Calculations with LDA in ABINIT are made, one candidate after another, to find which of 12 crystals of four elements reaches a band gap of 3.03 eV within 0.10 eV.

Earlier calculations provide the formation energy for every candidate. These values are given in the following table.

| candidate | structure | formation energy (eV/atom) |
|---|---|---|
| YSc2Al2N5 | Imm2 | −1.80 |
| Al2GaAsP2 | I-4m2 | −0.49 |
| YScInN3 | P3m1 | −1.46 |
| Li4TeSeO6 | P1 | −1.78 |
| GaInAsN | P3m1 | −0.20 |
| SrZr2PbO6 | Fm-3m | −3.17 |
| ZrHf2TiSe8 | P-42m | −1.03 |
| BaSrHf2O6 | P4/mmm | −3.78 |
| YSc2InO6 | R3 | −3.39 |
| Sc2AlIn3N6 | P31m | −1.03 |
| SrMo2PbO8 | I-4 | −2.47 |
| Ba6PtSnO2 | P4/mmm | −1.42 |

Among crystals of four elements, a higher formation energy has generally gone together with a smaller band gap in earlier results, and the search makes use of this.

The first calculation concerns YSc2Al2N5, and the result is 0.37 eV. This is too low, so a crystal with a lower formation energy is taken next: BaSrHf2O6, whose formation energy is −3.78 eV/atom. It gives 3.65 eV. On a linear estimate from the two most recent results, the target corresponds to a formation energy near −3.41 eV/atom. The closest remaining candidate is YSc2InO6, at −3.39 eV/atom. Its result is 3.77 eV. For YSc2InO6, the value departs from the target rather than approaching it, which shows that the formation energy is not all that matters. The search goes on. Since the value is too high, SrMo2PbO8 is calculated next, its formation energy (−2.47 eV/atom) being higher. The result is 2.71 eV. A straight line through the preceding two results points to a formation energy of about −2.75 eV/atom. The candidate nearest this value is SrZr2PbO6 (−3.17 eV/atom), for which 3.01 eV is obtained. This value agrees with the target of 3.03 eV within the tolerance, so this crystal is the one sought.